The substitution energy of 13 point defects in crystals that contain gallium is not yet known. One with 1.4 eV, within 0.2 eV, is wanted. They are calculated one at a time with r2SCAN+rVV10 in the unnamed plane-wave code.

The candidates and their changes in volume per atom from earlier calculations are listed in the table.

| candidate | crystal structure | defect | change in volume (%) |
|---|---|---|---|
| Ga2TeS2 | I4_1md | I-doped, cell of 30 atoms | 1.65 |
| MnGa2Se4 | I-4 | Ag-doped, cell of 35 atoms | -0.04 |
| ScGa2InO6 | P-3m1 | Ge-doped, cell of 30 atoms | 1.00 |
| GaAgO2 | Pna2_1 | Al-doped, cell of 32 atoms | -0.75 |
| ZnGa2SiAs4 | I-42m | In-doped, cell of 40 atoms | 1.15 |
| GaFe3 | Fm-3m | Ni-doped, cell of 32 atoms | -0.16 |
| GaN | zinc blende | Mn-doped, cell of 32 atoms | 0.36 |
| Al3Ga4As5P2 | R3m | In-doped, cell of 42 atoms | 1.23 |
| SrAlGaS4 | P4/nbm | Hg-doped, cell of 28 atoms | 0.51 |
| GaBO3 | R-3c | Ge-doped, cell of 40 atoms | 3.21 |
| Ga3InAs4 | Amm2 | Zn-doped, cell of 32 atoms | -1.78 |
| Al5GaAs3P3 | P3m1 | Pb-doped, cell of 48 atoms | 1.44 |
| Ti2GaN | P6_3/mmc | Ge-doped, cell of 32 atoms | -0.26 |

For point defects in crystals that contain gallium, earlier results link change in volume per atom and substitution energy. A larger change in volume per atom usually comes with a higher substitution energy. The next candidate is chosen on this basis.

First comes Hg-doped SrAlGaS4, with a substitution energy of 4.7 eV. The result lies above the target. Next is Zn-doped Ga3InAs4, with a smaller change in volume per atom of -1.78 %. It gives 0.4 eV. A straight line through the last two results puts the target at a change in volume per atom of about -1.25 %. Of the candidates left, Al-doped GaAgO2 is closest, at -0.75 %. It gives -3.0 eV. The rule of thumb fails for Al-doped GaAgO2, since the result moved away from the target. More than the change in volume per atom plays a role. The search goes on. Next comes Mn-doped GaN, chosen for its larger change in volume per atom of 0.36 % because the last result was too low, and it yields 1.5 eV. This is the crystal sought. The search took four runs.